**A crystal with a chosen band gap among crystals with the zinc-blende structure**

Among 9 crystals with the zinc-blende structure, we search for a band gap of 1.102 eV, with a tolerance of 0.080 eV. The band gap is calculated for one candidate after another, with vdW-DF3-opt2 in Quantum ESPRESSO. Below is the mean nearest-neighbour distance of each candidate. These numbers are from earlier calculations.

```
candidate,mean nearest-neighbour distance (Å)
CdSe,2.66
BP,1.97
HgTe,2.86
BN,1.57
ZnS,2.33
GaN,1.96
ZnSe,2.46
HgSe,2.69
ZnTe,2.65
```

The choice was guided by earlier results for crystals with the zinc-blende structure. In that group, those with a larger mean nearest-neighbour distance mostly have a smaller band gap. For HgTe, the first candidate, we get 0.000 eV. The result is below the target. The next candidate should have a smaller mean nearest-neighbour distance. We choose ZnTe, at 2.65 Å. It gives 1.101 eV. That matches the target of 1.102 eV within the tolerance. The search ends with this crystal.